## Searching among crystals of space group Pm-3m for a given volume per atom

The task: find which of 9 crystals of space group Pm-3m reaches a volume per atom of 22.3 Å³, within 0.9 Å³, calculating one candidate at a time with r2SCAN in VASP. The mean atomic mass of each candidate is already known:

```
candidate	mean atomic mass (u)
Pd	106
Bi	209
Cu	64
Li	7
Ni	59
Cd	112
I	127
LaRh3C	92
W3N4	87
```

Earlier results for crystals of space group Pm-3m show that those with a higher mean atomic mass mostly have a larger volume per atom. This guides the choice. First comes LaRh3C, which gives 15.2 Å³. That is too low, so a crystal with a higher mean atomic mass comes next: I, with 127 u. It gives 41.0 Å³. A straight line through the last two results puts the target at a mean atomic mass of about 102 u. Of the crystals left, Pd comes nearest (106 u), and it gives 17.1 Å³. Linear estimate from the last two results: a mean atomic mass of about 111 u. Next is Cd, nearest at 112 u, giving 25.7 Å³. Of all four runs, the one closest to the goal was that of Cd, at 25.7 Å³. By the results so far and the guiding rule, the crystal sought should have a mean atomic mass between 106 u and 112 u, yet no candidate still untried lies there, and the search ends.